**A screen of sheets that contain sulfur by interlayer binding energy**

The candidates are 8 sheets that contain sulfur, and the target is an interlayer binding energy of 0.16 J/m², within 0.01 J/m². Calculations with rev-vdW-DF2 in Quantum ESPRESSO 7.5 treat them one at a time. Earlier calculations provide the layer spacing of all candidates, as summarized below.

| candidate | form | layer spacing (Å) |
|---|---|---|
| HfSeS | turned 180°, Se over Hf | 6.12 |
| WS2 | parallel, S over W | 6.22 |
| SnSeS | parallel, Se over S | 6.82 |
| MoSeS | parallel, S over a hollow | 6.36 |
| SnTeS | parallel, Te over S | 7.08 |
| TaS2 | parallel, S over Ta | 6.06 |
| In2SeS | parallel, S over Se | 9.04 |
| NiSO | turned 180°, O over O | 4.50 |

Earlier results for sheets that contain sulfur show that those with a larger layer spacing mostly have a lower interlayer binding energy, and this guides the choice of candidates. First, HfSeS is calculated, giving an interlayer binding energy of 0.27 J/m². A value that is too high calls for a larger layer spacing, so SnTeS, whose layer spacing is 7.08 Å, is calculated next, giving 0.20 J/m². Since the result exceeds the target, the next choice is In2SeS, whose layer spacing of 9.04 Å is larger. It yields 0.15 J/m². This is the crystal that matches 0.16 J/m², found after three runs.